# Search among crystals with the Heusler structure that contain nickel for a chosen minimum optical phonon frequency

The target is a minimum optical phonon frequency of 119.0 cm⁻¹, with a tolerance of 3.0 cm⁻¹. The candidates are 16 crystals with the Heusler structure that contain nickel. The minimum optical phonon frequency comes from MACE-MPA-0 calculations in MACE 0.3.16, one crystal at a time. Below is the mean nearest-neighbour distance for every candidate. These values were calculated earlier.

| candidate | mean nearest-neighbour distance (Å) |
|---|---|
| NbAl2Ni | 2.635 |
| Co2NiGe | 2.449 |
| GaNi2Ru | 2.539 |
| Ni2HgGe | 2.662 |
| Ni2SiGe | 2.512 |
| ScZn2Ni | 2.683 |
| FeNi2Pt | 2.545 |
| Ni2AuGe | 2.600 |
| MgNi2Ge | 2.567 |
| Ni2MoSn | 2.642 |
| LiAl2Ni | 2.539 |
| TiAlNi2 | 2.546 |
| LiGa2Ni | 2.559 |
| FeNi2Si | 2.459 |
| Al2NiW | 2.597 |
| TiNi2Au | 2.612 |

Earlier results for crystals with the Heusler structure that contain nickel show that a larger mean nearest-neighbour distance mostly goes with a lower minimum optical phonon frequency. This guides the choice of candidates. The first run is for Al2NiW. Its minimum optical phonon frequency is 157.4 cm⁻¹. Above the target. The search turns to ScZn2Ni, whose mean nearest-neighbour distance is 2.683 Å, a larger value. Its result is 117.3 cm⁻¹. ScZn2Ni gives 117.3 cm⁻¹, which matches 119.0 cm⁻¹ within the tolerance. The search used two runs.